The question is at which thickness of a film with (110) faces the minimum direct gap of Mg3BN3 (P4/mmm) reaches 1.14 eV, within 0.03 eV. I answered it with LDA calculations in VASP. All geometries come from an earlier relaxation with HSE06. We can run the calculations at 4.4, 6.5, 8.7 and 10.9 Å and at no other setting.

Starting at 10.9 Å, the result is 0.82 eV. The opening run was at the limit of the settings and gave too low a value. All other settings are therefore on the same side, and 6.5 Å came next. It returned 1.12 eV. That result is within the tolerance of the target, which ends the search.